# Selecting crystals that contain tellurium by band gap

This entry searches 12 crystals that contain tellurium for a band gap of 3.16 eV within 0.09 eV. Each candidate is calculated in turn with GLLB-SC in GPAW 26.7.0. All crystal structures are those relaxed with r2SCAN before the present runs. Candidates listed with their known mean atomic mass:

```
candidate	structure	mean atomic mass (u)
Ge6SnPbTe8	Cm	111.41
Zn4TeSe3	P-43m	78.25
Zn4TeSe2S	Pmm2	72.39
Ca2TeSe	R-3m	71.68
Pb4TeSe3	Pm-3m	149.16
Ga2TeSeS	Cc	75.62
LiGaTe2	I-42d	82.97
Pb3TeSe2	C2/c	151.19
Pb2TeSe	Cm	155.24
MgCdTe2	P3m1	97.98
ZnCdTeSe	R3m	96.09
Cd4TeSeS2	Pm	90.04
```

Within crystals that contain tellurium, earlier data link a higher mean atomic mass with a smaller band gap in most cases. This guides the choice, and the rule is not applied beyond crystals that contain tellurium. The first candidate is Pb2TeSe, with a band gap of 1.26 eV. The result falls short of the target. Next is LiGaTe2, whose mean atomic mass is lower at 82.97 u, and it gives 2.81 eV. Below target, so a lower mean atomic mass is needed. Ca2TeSe, at 71.68 u, gives 3.21 eV. With this result the crystal meets the target of 3.16 eV, after three runs in all.